The target is a minimum direct gap of 2.54 eV, within 0.06 eV, among 11 crystals that contain gallium. Calculations with r2SCAN in GPAW were done for one candidate at a time.

The table below lists the formation energy of each candidate, taken from earlier calculations.

```json
[
  {"candidate": "Ga2In2Te3Se (Fmm2)", "formation energy (eV/atom)": -0.30},
  {"candidate": "GaInTeSe (Ima2)", "formation energy (eV/atom)": -0.34},
  {"candidate": "AlGaTeS2 (Imm2)", "formation energy (eV/atom)": -0.88},
  {"candidate": "GaCd2CuSe4 (I-42m)", "formation energy (eV/atom)": -0.65},
  {"candidate": "AlGaInAs3 (Cm)", "formation energy (eV/atom)": -0.49},
  {"candidate": "AlGa4As5 (R3m)", "formation energy (eV/atom)": -0.49},
  {"candidate": "Ga3As2P (I-4m2)", "formation energy (eV/atom)": -0.47},
  {"candidate": "GaBiTeS2 (Imm2)", "formation energy (eV/atom)": -0.37},
  {"candidate": "ZnGa2Se4 (I-4)", "formation energy (eV/atom)": -0.78},
  {"candidate": "Al3Ga3SbAs5 (Cm)", "formation energy (eV/atom)": -0.47},
  {"candidate": "AlGaIn4Sb6 (Cm)", "formation energy (eV/atom)": -0.24}
]
```

Previous results indicate that, for crystals that contain gallium, those with a higher formation energy tend to have a smaller minimum direct gap. I used this to select the candidates. For the first candidate, GaInTeSe, the minimum direct gap is 0.73 eV. The value is below the target, so the next candidate has a lower formation energy. This is AlGaTeS2 (-0.88 eV/atom), which gives 2.51 eV. This is within the tolerance, so this crystal is the one that was being looked for.